**Finding the biaxial strain in the (001) plane that gives PtIrSi2 (P2_1/m) a chosen strain normal to the plane**

Target: a strain normal to the plane of 0.705 % for PtIrSi2 (P2_1/m), within 0.100 %. The setting to vary is the biaxial strain in the (001) plane. All runs use PBE in VASP. Settings are fixed in advance. They are -1.5, -0.75, +0.75 and +1.5 %, and runs are possible at these only.

First run: at +0.75 %, the value is −0.625 %.

The value so far is too low. It is known that a crystal that is stretched in a plane usually gets thinner across it. The next setting is therefore −0.75 %. It gives 0.642 %. This is within the tolerance. The search ends.